# Tuning the volume per atom of CuBr (zinc blende) by pressure

At which pressure does the volume per atom of CuBr (zinc blende) equal 21.551 Å³, within 0.040 Å³? PBEsol calculations in GPAW are used to answer this. Runs are available at 0, 0.5, 1, 1.5 and 2 GPa and at no intermediate or further settings.

A first run at 1 GPa results in 21.702 Å³. It is known that pressure lowers the volume per atom. With the current value too high, this points to 2 GPa as the next setting. The run gave 21.354 Å³. The straight line through the two most recent results crosses the target at about 1.43 GPa. At 1.5 GPa, the nearest setting available, the result is 21.524 Å³. The result is within the tolerance, which ends the search. In total, three runs were needed.